The question considered is which pressure brings the volume per atom of YNbTe2Se2 (P-6m2) to 23.606 Å³, with a tolerance of 0.200 Å³. It is answered by rev-vdW-DF2 calculations in VASP. The search is restricted to the computed settings, namely 0, 2, 4, 6 and 8 GPa.

At 0 GPa, the initial calculation yields 27.090 Å³. As pressure lowers the volume per atom, and the value obtained so far was too high, the search continued with 2 GPa. The result was 25.869 Å³. A straight line through the last two runs reaches the target at about 5.7 GPa. The nearest available setting is 6 GPa, which gives 24.207 Å³. A linear estimate from the last two results places the target near 7.4 GPa. The closest setting, 8 GPa, gives 23.546 Å³. This value lies within the tolerance of the target, and the search stops after four runs.